## Search for the pressure at which TiCoSb (half-Heusler) reaches a set volume per atom

At which pressure does the volume per atom of TiCoSb (half-Heusler) come to 16.20 Å³, within 0.03 Å³? I settle this with PBEsol calculations in the unnamed plane-wave code. The protocol allows runs at 0, 2, 4 and 6 GPa and at no other settings.

At 0 GPa, the first calculation yields 16.41 Å³.

So far the value is too high. It is known that pressure lowers the volume per atom. I therefore choose 4 GPa as the next setting and obtain 16.02 Å³.

A straight line through the last two runs reaches the target at about 2.2 GPa. The nearest available setting is 2 GPa, which gives 16.21 Å³.

The result lies within the tolerance. I end the search after three runs.